Matching a wanted band gap within a set of crystals of three elements

Which of 14 crystals of three elements has a band gap of 1.98 eV, within 0.08 eV? We calculate the band gap for one candidate at a time, with PBEsol in GPAW. The table shows the formation energy for each candidate. These values come from earlier calculations.

```
candidate	formation energy (eV/atom)
ZnFeTe2 (P-3m1)	-0.06
ScInO3 (R-3c)	-2.49
Ru2SiGe (P2_1)	-0.49
Al2Ge2O7 (C2/c)	-2.28
Cu3Ag2Pt (Cm)	0.04
Mg2PCl (R3m)	-0.84
TiHgO3 (R-3c)	-1.95
Ti2ZnSi (Pmmm)	-0.46
W3MoO12 (P4)	-2.13
FeCo2Ni (P4/mmm)	-0.02
Y2AsN (P3m1)	-1.12
Hg2TeSe (P2)	-0.16
InB5As6 (Cm)	0.12
Li2CdSi (Heusler)	-0.15
```

Among crystals of three elements, a higher formation energy mostly goes with a smaller band gap. Earlier results show this. It guides our choice. The search begins with Mg2PCl, which gives 0.18 eV. This lies below the target. So we move to a lower formation energy. ScInO3 has -2.49 eV/atom and gives 1.93 eV. This crystal meets the target of 1.98 eV. The search ends after two runs.